We searched 11 crystals that contain antimony for a minimum direct gap of 0.441 eV (within 0.080 eV). The minimum direct gap of each candidate was computed in turn with PBEsol in VASP 6.6.1. Earlier calculations give the mean nearest-neighbour distance for every candidate, as summarised in the following table.

```
candidate        structure  mean nearest-neighbour distance (Å)
TaSbO4              Pmn2_1                               1.9914
Tl3SbTe3               R3m                               3.0234
Al2GaSbAs2           I-4m2                               2.5071
Al3Ga2In2Sb7         I-4m2                               2.6892
Al2In3Sb5              R3m                               2.7365
Al4GaSb3P2             R3m                               2.4966
Ba2BiSbO6             C2/m                               2.1743
K6BiSbO8                P2                               2.2563
Mg2SbN3             Cmc2_1                               2.0142
K2BiSbO4                C2                               2.2012
ScPdSb        half-Heusler                               2.7253
```

In earlier results for crystals that contain antimony, candidates with a larger mean nearest-neighbour distance mostly had a smaller minimum direct gap, so we let the mean nearest-neighbour distance steer the search.

The first candidate is K6BiSbO8, with a minimum direct gap of 1.305 eV. To bring the result down, we pick a crystal with a larger mean nearest-neighbour distance, namely Al3Ga2In2Sb7 (2.6892 Å), and obtain 0.405 eV. This is within the tolerance of the target value, so this crystal is the one we were looking for, found after two runs.